The aim is to find the share of Bi replaced by As at which the band gap of AlBiO3 (R3m) reaches 2.54 eV, to within 0.03 eV. This is answered with PBE calculations in CP2K 2026.2. The set of permitted settings is limited to 0, 25, 50, 75 and 100 %, and any run must use one of these.

At 100 %, the starting point, the result is 3.73 eV. The first run was made at one end of the range of settings, and its value came out too high. Only settings on one side of it therefore remain, so 50 % was run next, giving 2.94 eV. The last two points, joined by a straight line, meet the target at around 25 %. Taking the nearest available setting, 25 %, the result is 2.63 eV. The step helped but fell short, and so 0 %, beyond it, is tried next. It gives 2.48 eV. Linear interpolation between the results for 0 % and 25 % reaches the target of 2.54 eV at about 10 %, which is not an available setting. Neither neighbour lies within tolerance, and the nearer result is that of 0 %, at 2.48 eV.